Which share of Zn replaced by Cu gives ZnO (P4_2/mnm) a lattice parameter a of 5.566 Å, to within 0.002 Å? We find out by calculating with PBEsol in GPAW 26.7.0. The runs are limited to 0, 6.25, 12.5 and 25 %, and nothing in between.

We start at 12.5 % and get 5.542 Å. That is too low, and one run doesn't tell us which way to go, so we try 25 % next, which gives 5.565 Å. We now hit 5.566 Å within the tolerance, which finishes the search after two runs.